# Point defects in crystals that contain oxygen with a prescribed change in volume per atom

Which of the 10 point defects in crystals that contain oxygen has a change in volume per atom of 1.75 %, within 0.10 %, is found by calculating candidates in turn with MACE-MPA-0 in MACE.

Earlier calculations give the distance to the site's neighbours for each candidate, as listed below.

| candidate | crystal structure | defect | mean distance to neighbours (Å) |
|---|---|---|---|
| MnNiO3 | R-3 | 12.5% Mg | 2.05 |
| MgZn2O3 | Cmc2_1 | Br-doped, cell of 24 atoms | 2.45 |
| ZnSb2O4 | P4_2/mbc | Cu-doped, cell of 28 atoms | 2.15 |
| ZrHfO4 | I-4m2 | Bi-doped, cell of 30 atoms | 2.28 |
| AlGa3O6 | R3 | Zn-doped, cell of 40 atoms | 2.12 |
| Li2NbAsO6 | R3 | W-doped, cell of 40 atoms | 1.96 |
| MgZn5O6 | R3 | Ga-doped, cell of 24 atoms | 1.90 |
| Al2Ga2SiO8 | Cm | Zn-doped, cell of 26 atoms | 2.09 |
| WO3 | Cmcm | 8.33% F | 2.16 |
| SiO2 | C222_1 | 4.17% As | 2.32 |

The choice is guided by earlier results for point defects in crystals that contain oxygen: in these, a larger distance to the site's neighbours mostly comes with a larger change in volume per atom. The search begins with Bi-doped ZrHfO4, which gives 2.69 %. The value is above the target. The next candidate, Cu-doped ZnSb2O4, has a smaller distance to the site's neighbours of 2.15 Å and yields 1.54 %. From the last two results, a straight line places the target near a distance to the site's neighbours of 2.17 Å. Nearest among those left: WO3 with 8.33% F (2.16 Å). Result: 1.74 %. This crystal meets the target 1.75 % within the tolerance, so it is the one sought. The search ends after three runs.